### BaHf2SnO6 (Amm2): strain along [100] under uniaxial stress required for a given volume per atom

Problem: at which strain along [100] under uniaxial stress does the volume per atom of BaHf2SnO6 (Amm2) reach 14.67 Å³, within 0.01 Å³? Calculations with MACE-MPA-0+D3(BJ) in MACE answer this. Only the following settings are available for calculation: 0, +0.5, +1 and +1.5 %.

First run: 0 %, result 14.56 Å³. The current result is too low. It is known that stretching a crystal usually gives it more volume. The search therefore moves to +0.5 %, which yields 14.60 Å³. Fitting a straight line to the last two runs gives roughly +1.38 %. The closest setting is +1.5 %, where the value is 14.67 Å³. The deviation from the target 14.67 Å³ is within the tolerance. The search ends here.